## Finding the biaxial strain in the (0001) plane that gives NaScO2 (R-3m) a target minimum direct gap

This workflow looks for the biaxial strain in the (0001) plane that brings the minimum direct gap of NaScO2 (R-3m) to 5.176 eV, with a tolerance of 0.010 eV. The calculations use r2SCAN in GPAW. Only the settings -1, 0, +1 and +2 % can be computed.

At 0 %, the first calculation gives 5.273 eV. The result lies above the target. With only one run, the direction is not yet known, so the next run is placed at -1 %. It gives 5.277 eV. The last step went the wrong way, so the next run is at +1 %, on the other side. It gives 5.216 eV. A straight line through the last two runs reaches the target at about +2.3 %. The nearest available setting is +2 %, which gives 5.151 eV. Since +1 % and +2 % are neighbours among the available settings and their results bracket 5.176 eV without either being within the tolerance, no setting satisfies the search. The best available is +2 %, at 5.151 eV. Linear interpolation gives about +1.6 % for the target.